For CdS (P6_3mc), a density of 4.805 g/cm³ is wanted, within 0.020 g/cm³. The pressure that gives it is found from PBE calculations in the unnamed plane-wave code. No settings other than 0, 1.5, 3 and 4.5 GPa can be used for the runs.

First, 0 GPa is tried. It gives 4.609 g/cm³. The present value is too low. The side to search is set by a known relation: pressure raises the density. Accordingly 1.5 GPa is used. It yields 4.732 g/cm³. By a linear estimate, about 2.4 GPa is needed. This is rounded to 3 GPa. There, 4.846 g/cm³ is obtained. The target of 4.805 g/cm³ is bracketed by 1.5 GPa and 3 GPa. These settings are neighbours, so nothing lies between them. Neither result is within the tolerance. 3 GPa gives the closest value, 4.846 g/cm³. The estimate from a straight line between the two is about 2.5 GPa.

For reference, the runs are tabulated below in the sequence in which they were performed.

\begin{tabular}{lr}
\hline
pressure (GPa) & density (g/cm³) \\
\hline
0 & 4.609 \\
1.5 & 4.732 \\
3 & 4.846 \\
\hline
\end{tabular}